## Thickness of a film with (001) faces required for a target band gap in AgCl (rock salt)

The task is to find the thickness of a film with (001) faces at which the band gap of AgCl (rock salt) reaches 0.868 eV, within 0.007 eV. This is determined by calculations with PBEsol in PySCF. Calculations are available only at the following settings: 5.4, 8.2, 10.9 and 13.6 Å.

The search starts at 8.2 Å, with a result of 0.887 eV. This is above the target. Since one run does not show which direction to take, a second run is made at 13.6 Å. It gives 0.746 eV.

The runs at 8.2 Å and 13.6 Å enclose the target. The intermediate setting 10.9 Å gives 0.870 eV. This meets the target: at 10.9 Å the value is 0.870 eV, after three runs in total.